Among 10 crystals of space group P2, one with a formation energy of -2.1242 eV/atom, within 0.1000 eV/atom, was sought. Each candidate was calculated in turn with PBEsol in Quantum ESPRESSO 7.5. The table below lists the known mean atomic mass of each candidate.

```
candidate,mean atomic mass (u)
ZrHfTiMoO8,45.1
Ge3SnO8,38.7
ZrSiGeO6,32.0
ZrTaMoSi6,59.6
SiGeSnO6,35.0
ZrSiO4,30.6
ZrTiTa4Si12,66.7
SiGeSnPbO8,46.2
GeSn,95.7
YScTa2O8,52.0
```

For crystals of space group P2, a higher mean atomic mass had mostly gone with a higher formation energy in earlier results, and this was used to decide which candidate to try.

1. The search began with SiGeSnPbO8, which gave -1.6710 eV/atom.
2. Too high, so the search moved to a lower mean atomic mass, choosing Ge3SnO8 at 38.7 u. It gave -1.7072 eV/atom.
3. The result was too high. Next came ZrSiO4, with a lower mean atomic mass of 30.6 u, which gave -3.0442 eV/atom.
4. A linear estimate from the last two results pointed to a mean atomic mass of about 36.2 u. The nearest remaining candidate was SiGeSnO6 (35.0 u), which gave -1.9122 eV/atom.
5. Drawing a straight line through the last two results gave a mean atomic mass of about 34.2 u. ZrSiGeO6, at 32.0 u, was closest among those left and gave -2.5663 eV/atom.

Across five runs, the best result was -1.9122 eV/atom, obtained for SiGeSnO6. The results and the rule guiding the search indicated that the wanted crystal should have a mean atomic mass between 32.0 u and 35.0 u. Since no untried candidate lay in that range, the search was ended there.